## Crystals of three elements screened by band gap

The aim was to find which of 8 crystals of three elements had a band gap of 2.41 eV, within 0.10 eV. The band gap was calculated with LDA in Quantum ESPRESSO, one candidate at a time. Values of the formation energy, taken from earlier calculations, were available for all candidates and are listed below.

\begin{tabular}{lrr}
\hline
candidate & structure & formation energy (eV/atom) \\
\hline
In2SbAs & R3m & -0.12 \\
Al3Sb2N & P3m1 & -0.08 \\
Si5Ge2C3 & Imm2 & 0.53 \\
CdTiO3 & R-3 & -2.60 \\
Si3Ge3N8 & C2 & -0.87 \\
ZrHfO4 & Pmmn & -3.90 \\
AlCo2Pb2 & P-3m1 & 0.10 \\
BaPb3Se4 & Pm-3m & -0.88 \\
\hline
\end{tabular}

For crystals of three elements, earlier results showed that the band gap was mostly smaller where the formation energy was higher. The search made use of this. Calculation began with Si5Ge2C3, whose band gap came out at 0.00 eV. A result that low called for a lower formation energy. The next candidate, BaPb3Se4, with a formation energy of -0.88 eV/atom, gave 0.35 eV. This was too low, so a crystal with a lower formation energy came next: CdTiO3, with -2.60 eV/atom. It gave 3.03 eV. The search ended without a match. From the results so far and the rule that guided the search, the wanted crystal was expected to have a formation energy between -2.60 eV/atom and -0.88 eV/atom, but none of the untried candidates fell in that range. The closest result was that of CdTiO3, at 3.03 eV.